## Which of the crystals of four elements has the band gap we want

We're looking through 13 crystals of four elements for a band gap of 1.24 eV, with a tolerance of 0.20 eV. The band gap of each candidate is calculated with DSH in VASP as we go. One thing to keep in mind is that the structures were relaxed beforehand with a different method, PBEsol.

Here is the mean atomic mass of each candidate, which is already known:

<table>
<tr><th>candidate</th><th>structure</th><th>mean atomic mass (u)</th></tr>
<tr><td>Mg2ZnCdTe4</td><td>Cm</td><td>92</td></tr>
<tr><td>Zn2Cd2SnTe5</td><td>Cm</td><td>111</td></tr>
<tr><td>Zr2HfTiO8</td><td>C222</td><td>45</td></tr>
<tr><td>Sc2AlInN4</td><td>P2/m</td><td>36</td></tr>
<tr><td>Al3In2As4P</td><td>Imm2</td><td>64</td></tr>
<tr><td>Na2AlBS4</td><td>I-4</td><td>27</td></tr>
<tr><td>YSc2InN4</td><td>P2/m</td><td>44</td></tr>
<tr><td>AlAg2BS4</td><td>I-4</td><td>48</td></tr>
<tr><td>Mg2ZnPbTe4</td><td>Cm</td><td>104</td></tr>
<tr><td>ZnSiAsP</td><td>I2_12_12_1</td><td>50</td></tr>
<tr><td>Zn2Cd2SnTe5</td><td>P1</td><td>111</td></tr>
<tr><td>Zn2Cd2SnTe5</td><td>Cc</td><td>111</td></tr>
<tr><td>Mg2ZnHgTe4</td><td>Cm</td><td>103</td></tr>
</table>

Earlier results for crystals of four elements show that those with a higher mean atomic mass mostly have a smaller band gap, so we use that to choose. The first candidate is Sc2AlInN4, and it gives 2.94 eV. That is too high, so a crystal with a higher mean atomic mass comes next: Al3In2As4P, with a mean atomic mass of 64 u. It gives 2.07 eV. If the change between the last two results were linear, the target would sit at a mean atomic mass of about 91 u. Among those left, Mg2ZnCdTe4 is closest at 92 u. It gives 2.77 eV. So Mg2ZnCdTe4 is a step the wrong way, which tells us there's more to this than the mean atomic mass. Being too high, the result pointed to a higher mean atomic mass. Zn2Cd2SnTe5 (Cm) (111 u) was calculated next and gave 1.32 eV. This is the crystal that meets 1.24 eV, and we stop.